Target: a band gap of 1.394 eV within 0.200 eV, among 9 crystals that contain sodium. Each candidate was calculated individually with HSE06@PBE using GPAW. Structural relaxation was carried out beforehand with PBEsol.

The candidates and their known values of mean atomic mass are given in the table below.

| candidate | structure | mean atomic mass (u) |
|---|---|---|
| CsNaPb2Br6 | P4/mmm | 105 |
| Na3LiBr4 | P-43m | 49 |
| NaReO4 | I4_1/amd | 46 |
| Na2SnPbI6 | P4/mmm | 113 |
| Na3LiH4 | Pm-3m | 10 |
| NaNO3 | R-3c | 17 |
| Na3LuY2S6 | C2/m | 51 |
| Na2SeO3 | P321 | 29 |
| NaBr | CsCl type | 51 |

The choice of candidates relied on earlier results for crystals that contain sodium, in which the band gap is mostly smaller where the mean atomic mass is higher. First, Na3LiBr4 was calculated. The result is 5.423 eV. Too high. Moving to a higher mean atomic mass, the next candidate is Na2SnPbI6 (113 u), which yields 0.945 eV. Connecting the last two results by a straight line gives a mean atomic mass of about 107 u for the target. The next candidate, CsNaPb2Br6 (105 u), gives 2.147 eV. The search was stopped after three runs. According to the results so far and the rule used to select candidates, the sought crystal should have a mean atomic mass in the range 105 u to 113 u. No untried candidate lies in this range, and the closest value obtained was 0.945 eV, for Na2SnPbI6.